## The band gap of crystals of four elements and a search for a target value

The task is to find which of 14 crystals of four elements comes to a band gap of 4.665 eV, allowing 0.100 eV. The candidates are calculated with PBEsol0 in VASP 6.6.1, one at a time. Before these calculations, the crystal structures were relaxed with PBEsol, which is another method. The following table gives the mean atomic mass of all candidates, which is known beforehand.

| candidate | structure | mean atomic mass (u) |
|---|---|---|
| Al3SbAsP | Imm2 | 51.4 |
| YScInN3 | P3m1 | 48.5 |
| YAlIn2N4 | R3m | 50.2 |
| BaTi2PbO6 | P4/mmm | 53.6 |
| Sr2ScNbO6 | I4/mmm | 40.9 |
| Sc2AlInN4 | P4/mmm | 36.0 |
| YGa2InO6 | R3 | 43.9 |
| CdAg2GeSe4 | I-4 | 89.6 |
| Al4In4Sb7As | Fmm2 | 93.4 |
| Sc2AlBiO6 | R3 | 42.2 |
| AlGa3AsP3 | Amm2 | 50.5 |
| AlIn2BP4 | Cm | 48.9 |
| Na3LiGe8N12 | Cm | 34.4 |
| VCdAsO6 | P-1 | 37.1 |

Earlier results for crystals of four elements show that those with a higher mean atomic mass mostly have a lower value of the band gap. This was used to guide the choice of candidates. The search starts with VCdAsO6, which gives 3.541 eV. The result lies below the target, so Na3LiGe8N12 is tried next, as its mean atomic mass is lower (34.4 u). It gives 4.720 eV. This result is close enough to the target of 4.665 eV, so the search ends with this crystal after two runs.